Calculations with the unnamed code at the PBE level are used to find the biaxial strain in the (100) plane at which WMoN2 (Pmm2) has a volume per atom of 9.88 Å³ ± 0.02 Å³. No runs are provided outside the set -3, -2, -1 and 0 %.

The search starts at -1 %, which gives 10.14 Å³. The current value is too high. Since stretching a crystal usually gives it more volume, the next setting is -3 %, which gives 9.89 Å³. This value meets the target within the tolerance, and the search is finished after two runs.